### A screen of crystals that contain zinc by Debye temperature

This part of the data set asks which of 13 crystals that contain zinc has a Debye temperature of 601.9 K, within 10.0 K. The Debye temperature is calculated for one candidate at a time with SevenNet-l3i5 in SevenNet 0.13.0. The following table collects the mean nearest-neighbour distance of the candidates, as found in earlier calculations.

\begin{tabular}{lrr}
\hline
candidate & structure & mean nearest-neighbour distance (Å) \\
\hline
BaZn4Si3 & P4/mmm & 2.659 \\
CaZn3O4 & P3m1 & 2.035 \\
ZnCdTeSe & Pmm2 & 2.610 \\
Mg2Zn5CdO8 & Pm & 2.010 \\
ZnCdGeSnO6 & R3 & 1.998 \\
TiZn3 & Cu3Au type & 2.776 \\
ZnCd2Se3 & I-4m2 & 2.596 \\
ScZn4InO7 & P6\_3/mmc & 2.010 \\
Mg3ZnSi2O8 & Pmc2\_1 & 1.773 \\
Li2Zn2AgAu & P-6m2 & 2.609 \\
ZnCdCu2O4 & Pm & 2.005 \\
Mg2ZnCdO4 & R3m & 2.172 \\
Zn2SiGeAs4 & Ama2 & 2.405 \\
\hline
\end{tabular}

Among crystals that contain zinc, earlier results suggest that the Debye temperature mostly falls as the mean nearest-neighbour distance rises. The search uses this to choose the next candidate.

The search begins with ZnCdGeSnO6, which gives 365.9 K.

To bring the result up, the search picks a crystal with a smaller mean nearest-neighbour distance: Mg3ZnSi2O8 (1.773 Å). It gives 595.7 K.

This is the crystal that was looked for, found after two runs.